At what strain along [0001] under uniaxial stress does InAg2Sn (P-6m2) reach a uniaxial stress of −0.4 GPa, to within 0.1 GPa? Calculations with PBE in the unnamed plane-wave code can settle this. The choice is limited to -1.5, -0.75, +0.75 and +1.5 %, so any answer has to be one of those.

At +1.5 % the result is 1.2 GPa. The value so far is too high. Since more stretching needs more tensile stress, the next setting to try is −0.75 %, and that gives −0.4 GPa. That meets the target within the tolerance, and the search ends here.